Which of 13 crystals of space group P-6m2 has a transverse speed of sound of 1.482 km/s, within 0.100 km/s? The transverse speed of sound is calculated with MACE-MPA-0 in MACE 0.3.16, one candidate at a time. Earlier calculations give the volume per atom of each candidate, listed in the table below.

| candidate | volume per atom (Å³) |
|---|---|
| Mn6PtIr | 12.12 |
| Mn6PdIr | 12.50 |
| TiCo4Ge | 11.92 |
| TiNb4C2N3 | 11.08 |
| KCa4AsO3 | 24.22 |
| Ti2TaN3 | 10.20 |
| Mg2ZnCdAgAu | 18.89 |
| Na2CdSnO4 | 15.44 |
| Mn6NiIr | 11.54 |
| TaNb3C4 | 13.15 |
| Th2Au3Pd | 22.68 |
| KSr2AsCl2 | 32.22 |
| TaAlMoC | 13.84 |

We can be guided by a trend seen before in crystals of space group P-6m2: those with a larger volume per atom mostly have a lower transverse speed of sound.

We start with Na2CdSnO4. The calculation gives 2.213 km/s.

The result is above the target. The next candidate should have a larger volume per atom, so we take Th2Au3Pd (22.68 Å³) and obtain 1.077 km/s.

The linear estimate from the last two results is a volume per atom of about 20.10 Å³. We take Mg2ZnCdAgAu, whose volume per atom of 18.89 Å³ is nearest, and obtain 1.537 km/s.

That matches the target of 1.482 km/s, and the search is complete.